Let us find, among 14 crystals of space group P2_1, one whose band gap is 1.74 eV within 0.10 eV. We calculate the candidates one by one with PBE in GPAW. Before these calculations, the crystal structures had been relaxed with PBEsol. To guide the choice, we use the mean atomic mass, which is known for all candidates:

```
candidate   mean atomic mass (u)
AlGaInN3                      42
Fe2SbAsS2                     62
Al2CuPt                       78
FePdAs2Se2                    78
PdMoGe2                       87
CoPdSi2                       55
BaSrSn2O4                     66
Al2NiPt                       77
Pt2SiGe                      123
WTeO6                         51
Na5YSe2S2                     43
SiGeAs2O                      53
IrRuSi2                       87
AlNO4                         17
```

Earlier results for crystals of space group P2_1 show that those with a higher mean atomic mass mostly have a smaller band gap. We use this to guide the choice.

Starting with SiGeAs2O, we get 0.69 eV. Since the result is too low, AlGaInN3 comes next. Its mean atomic mass of 42 u is lower. The calculation gives 1.75 eV. This crystal fits the target, and the search is done.